The question is which biaxial strain in the (0001) plane brings the volume per atom of NiRu (R-3m) to 12.36 Å³, within 0.02 Å³. Calculations with PBE in VASP 6.6.1 answer it. The set of possible settings is limited to -1.6, -0.8, 0 and +0.8 %.

Run one is at 0 %. It gives 12.49 Å³. The value so far is too high. It is known that stretching a crystal usually gives it more volume. This points to -0.8 %. The run there gave 12.35 Å³. This matches the target within the tolerance. The search ends here. Exactly 12.36 Å³ corresponds to about -0.743 %, by interpolation between runs.